### Finding a crystal with a wanted density of states near the Fermi level among films with (010) faces

The question here is which of 11 films with (010) faces has a density of states near the Fermi level of 0.9 states/eV per atom, within 0.1 states/eV per atom. We calculate the density of states near the Fermi level one candidate at a time, with PBE in CP2K.

From earlier calculations, the mean nearest-neighbour distance of every candidate is already known:

| candidate | crystal structure | film | mean nearest-neighbour distance (Å) |
|---|---|---|---|
| WP2(010) | Cmc2_1 | 22.3 Å | 2.29 |
| NbPt2(010) | Immm | 9.9 Å | 2.78 |
| HfTiSi2(010) | Pmn2_1 | 19.9 Å | 2.52 |
| TiGe2(010) | Fddd | 6.5 Å | 2.63 |
| TiTaSi4(010) | P2/c | 8.6 Å | 2.56 |
| ZrPtSi2(010) | Pmn2_1 | 11.5 Å | 2.52 |
| Nb3W3Se2O10(010) | – | 11 Å, Se at the surface | 2.05 |
| NbMo5(010) | Cmmm | 8.9 Å | 2.69 |
| NiPtW(010) | Imm2 | 5.6 Å | 2.60 |
| PtGe2(010) | Pnnm | 9.3 Å | 2.52 |
| NiPdSi2(010) | Pmn2_1 | 16.1 Å | 2.36 |

In earlier results for films with (010) faces, the density of states near the Fermi level was mostly higher where the mean nearest-neighbour distance was larger. We use that to pick the next candidate.

1. First up is NiPdSi2(010). The calculation gives a density of states near the Fermi level of 0.4 states/eV per atom.
2. Below target. Going to a larger mean nearest-neighbour distance, we calculate TiGe2(010) (2.63 Å) and get 0.5 states/eV per atom.
3. Since we fell short, the next choice is NbPt2(010), with a larger mean nearest-neighbour distance of 2.78 Å. Its result is 0.9 states/eV per atom.

That matches 0.9 states/eV per atom within the tolerance, so this crystal is the one, found after three runs.